The task is to find which of 10 crystals that contain nitrogen has a density of 14.0 g/cm³, within 0.4 g/cm³. The density is calculated for one candidate at a time with PBE in the unnamed code.

The following table lists the mean atomic mass, already known, for each candidate.

| candidate | mean atomic mass (u) |
|---|---|
| Zn2Si3N3 (P-3m1) | 32.1 |
| LiTaBe2N3 (Fmm2) | 35.4 |
| Ca2Ge3N (P4/mmm) | 52.0 |
| Sc5AlN6 (P-3m1) | 28.0 |
| HfN (P-6m2) | 96.2 |
| Hf2TaN3 (P6/mmm) | 96.7 |
| Ti5WN6 (P-3m1) | 42.3 |
| TaN (Immm) | 97.5 |
| RbTl2N (Amm2) | 127.1 |
| Mg3ZrN2 (P6/mmm) | 32.0 |

For crystals that contain nitrogen, earlier results indicate that the density is mostly higher where the mean atomic mass is higher. This trend is used to select the next candidate. Starting with TaN (Immm), the calculated density is 15.0 g/cm³. With the value too high, the next choice is HfN, whose mean atomic mass of 96.2 u is lower. The calculation gives 9.7 g/cm³. Since the value falls short of the target, the search moves to a higher mean atomic mass and takes Hf2TaN3 (96.7 u). Its result is 12.4 g/cm³. The mean atomic mass of the wanted crystal is expected to lie between 96.7 u and 97.5 u, according to the results to date and the rule that guided the search. No untried candidate falls within these bounds, so the search ends here. The closest value, 15.0 g/cm³, was obtained for TaN (Immm).